**Finding the pressure that sets the mean nearest-neighbour distance of CsLuC2O6 (C2/c)**

For CsLuC2O6 (C2/c), we search for the pressure that gives a mean nearest-neighbour distance of 1.5308 Å within 0.0020 Å. The runs use PBE+D3(BJ) in CP2K. Calculations are available only at 0, 5, 10 and 20 GPa.

A first run at 0 GPa yields 1.5571 Å. Because pressure usually brings the atoms closer together, a result that is too high points to 10 GPa. That setting gives 1.5310 Å. This value is close enough to 1.5308 Å. The search is complete after two runs.